**Hf2N2O (Cm): solving for the share of Hf replaced by Zr at a wanted volume per atom**

Target: volume per atom of Hf2N2O (Cm) equal to 11.810 Å³ within 0.020 Å³, varying share of Hf replaced by Zr. Method PBEsol, code VASP. Only 0, 16.7, 50, 83.3 and 100 % can be run, and nothing in between.

Starting at 83.3 % gives 11.877 Å³. Too high. With a single point the direction is unknown, so a second run at 16.7 %: 11.687 Å³.

The last two runs, joined by a straight line, reach the target at roughly 60 %. At 50 %, the nearest possible setting, the result is 11.808 Å³. This meets the target within the tolerance. Total: three runs.